**Screening crystals of space group P-4m2 for a target band gap**

The goal was to identify which of 15 crystals of space group P-4m2 has a band gap of 3.52 eV to within 0.10 eV. For this purpose, the band gap was calculated with HSE06 in the unnamed code, one candidate after another. All calculations were performed on structures that had previously been relaxed with PBE.

As a guide to the search, the table below lists the mean atomic mass of each candidate, which is already known.

| candidate | mean atomic mass (u) |
|---|---|
| Cs2Cd2I3Cl3 | 97.77 |
| Zn2TeS | 72.60 |
| YNbS2O2 | 46.32 |
| GaAlAs2 | 61.64 |
| MgZnO2 | 30.42 |
| ZrTiS4 | 44.56 |
| K2Cd2I3Cl3 | 79.01 |
| GeC3 | 27.17 |
| ScTaO4 | 48.32 |
| InAuSb2 | 138.83 |
| Zr2HfTiO8 | 44.73 |
| SiGeSn2 | 84.53 |
| LuTaO4 | 69.99 |
| Rb2Cd2I3Cl3 | 88.28 |
| In2AsP | 83.88 |

Since earlier results for crystals of space group P-4m2 show that a smaller band gap is mostly found where the mean atomic mass is higher, the search was directed accordingly.

We began with InAuSb2, for which the calculation yields 0.00 eV. As the value lies below the target, the search continued with GaAlAs2, which has a lower mean atomic mass of 61.64 u and gives 1.70 eV. The value falls short of the target, and we therefore selected MgZnO2, whose mean atomic mass of 30.42 u is lower. Its calculation gives 3.56 eV. This candidate is accordingly the crystal in question, which brought the search to an end.